The task is to find, among 12 crystals of space group I-4m2 that contain phosphorus, a crystal with a transverse speed of sound of 3.359 km/s, within 0.200 km/s. Candidates are calculated one at a time with PET-MAD-S 1.6 in UPET. Previously calculated values of volume per atom are as follows.

| candidate | volume per atom (Å³) |
|---|---|
| In3Sb2P | 31.625 |
| Al3AsP2 | 21.299 |
| Ga2InAsP2 | 22.886 |
| AlB2PN2 | 9.388 |
| B3PN2 | 7.596 |
| AlGa2As2P | 21.967 |
| In5As4P | 27.861 |
| Al2GaP3 | 20.432 |
| Al2GaAs2P | 22.086 |
| Ga2InSb2P | 27.671 |
| Al8Sb4As3P | 25.773 |
| AlIn2SbP2 | 26.500 |

In earlier results for crystals of space group I-4m2 that contain phosphorus, the transverse speed of sound is mostly lower when the volume per atom is larger. This relation is used to select the next candidate. The calculation for Al3AsP2, chosen first, gives a transverse speed of sound of 3.988 km/s. The value lies above the target, so Ga2InAsP2, whose volume per atom is larger at 22.886 Å³, is calculated next. It gives 2.866 km/s. A straight line through the last two results puts the target at a volume per atom of about 22.189 Å³. Of the remaining candidates, Al2GaAs2P comes nearest (22.086 Å³) and gives 3.319 km/s. The search ends here, since this crystal meets the target within the tolerance.